The target is an electron affinity of 3.466 eV for Al2SeS (Pmn2_1), with a tolerance of 0.020 eV. The setting varied is the thickness of a film with (100) faces. Each run uses PBE0@PBE in GPAW. A prior relaxation with PBE provided the structures for these calculations. Calculations are available only at 5.6, 7.5, 9.4 and 11.2 Å.

The first run is at 9.4 Å. It gives 3.547 eV. The target is lower than this. To learn which way to go, a second run is made at 7.5 Å. It yields 3.773 eV. The value moved away from the target. So the search turns to 11.2 Å, on the other side. The value there is 3.469 eV. This is within the tolerance. The search ends here.

For reference, the following table gives every run in the order in which it was made.

```
thickness (Å)  electron affinity (eV)
9.4                             3.547
7.5                             3.773
11.2                            3.469
```